### Finding the strain along [100] under uniaxial stress at which Hg5TeSe4 (I-4m2) has a given volume per atom

We want the volume per atom of Hg5TeSe4 (I-4m2) to be 29.251 Å³, within 0.007 Å³. The question is which strain along [100] under uniaxial stress gives this. Calculations with Stillinger-Weber in LAMMPS answer it. Calculations are available only at 0, +0.5, +1 and +1.5 %.

We start at +1.5 %. The result is 29.341 Å³. We have a value that is too high. It is known that stretching a crystal usually gives it more volume. This points to +1 % as the next setting. That run gives 29.295 Å³. A straight line through the last two runs reaches the target at about +0.52 %. The nearest setting available is +0.5 %. It gives 29.248 Å³. This meets the target of 29.251 Å³ within the tolerance. The search took three runs.